For CaF2 (fluorite), we search for the strain along [001] under uniaxial stress that brings the mean nearest-neighbour distance to 2.3882 Å, within 0.0005 Å. Each run uses PBE in VASP. Only the settings -1, -0.5, 0, +0.5 and +1 % are available for a run, and the search stays within them.

The first run, at -0.5 %, gives 2.3861 Å. So far the value is too low. We know that stretching a crystal usually moves its atoms apart. This points to 0 % as the next setting, and it yields 2.3884 Å. This lies within the tolerance, so the search stops after two runs.